Among 10 point defects in crystals that contain arsenic, one with a change in volume per atom of 2.00 %, within 0.20 %, is sought. Candidates are calculated one at a time with LDA in GPAW. The table below lists the distance to the site's neighbours of every candidate, taken from earlier calculations.

```
candidate   crystal structure                                                              defect  mean distance to neighbours (Å)
Al2GaAsP2               I-4m2                                                              25% Pb                           2.6864
AlGa2AsP2                P3m1                                          Te-doped, cell of 24 atoms                           2.6450
B3SbAs2                  Imm2                                          Ge-doped, cell of 30 atoms                           2.0816
Ga5SbAs4                  R3m                                          Ge-doped, cell of 30 atoms                           2.4087
Ga2AsP                  P-4m2                                                            12.5% Hg                           2.4896
Ga2AsBr                   R3m                     25% S, −0.5% biaxial strain in the (0001) plane                           2.4083
AlGaIn4As6               P3m1                                          Si-doped, cell of 36 atoms                           2.3913
AlGaSbAs                 P3m1  Ge-doped, −2% biaxial strain in the (0001) plane, cell of 36 atoms                           2.4040
AlInAsP                   R3m                                          Ge-doped, cell of 28 atoms                           2.4738
AlGaInAs3                Pmm2                                          Ge-doped, cell of 24 atoms                           2.4845
```

In point defects in crystals that contain arsenic, as earlier results show, the change in volume per atom mostly rises with the distance to the site's neighbours, being larger where the distance to the site's neighbours is larger, and the choice follows this.

The search starts with Ge-doped B3SbAs2, which gives 0.00 %.

This result is too low, so a crystal with a larger distance to the site's neighbours is taken next: Si-doped AlGaIn4As6, with a distance to the site's neighbours of 2.3913 Å. It gives −0.95 %.

For Si-doped AlGaIn4As6, the result departs from the target despite the rule of thumb. The distance to the site's neighbours is evidently not the only factor, and the search proceeds. Since the result is too low, Ga2AsP with 12.5% Hg is taken next, with its larger distance to the site's neighbours of 2.4896 Å. It gives 2.14 %.

This crystal is therefore the one sought, found after three runs.